Question: which share of Sr replaced by Ca gives SrS (rock salt) a lattice parameter a of 5.765 Å, to within 0.020 Å? Runs with GPAW at the PBE level settle it. Runs are available only at 0, 25, 50, 75 and 100 %.

A first calculation at 25 % yields 5.987 Å. The value is too high. With only one point, the direction is unclear, so we try 50 %, which gives 5.905 Å. From a straight line through the last two runs, the estimate is 93 %. The run at 100 %, nearest to it, gives 5.717 Å. The results at 50 % and 100 % enclose the target. At 75 %, between them, we get 5.815 Å. Neither 75 % nor 100 %, which are neighbours among the available settings, gives a result within tolerance, although 5.765 Å lies between the two. The nearest result is 5.717 Å, from 100 %. Interpolating linearly gives about 88 %.